**Ta2SiGe4Pb (P-42m): adjusting biaxial strain in the (001) plane to reach a set strain normal to the plane**

Goal: a strain normal to the plane of 1.265 % (within 0.300 %) for Ta2SiGe4Pb (P-42m), reached by changing the biaxial strain in the (001) plane. Calculations were done with PBE in the unnamed code. Calculations could be set up at -2, -1, +1 and +2 % and at no other settings.

The search began at +1 %. The result was -1.368 %. Because a crystal that is stretched in a plane usually gets thinner across it and the last result was too low, the next setting followed directly: -2 %. Its run gave 2.677 %.

The last two runs, joined by a straight line, pointed to about -1.0 %. The next run was at -1 %, the nearest available setting, and gave 1.347 %. This was within the tolerance, so the search ended after three runs.

Below, the runs described so far are listed in the order they were carried out.

```
strain (%)  normal strain (%)
1                      -1.368
-2                      2.677
-1                      1.347
```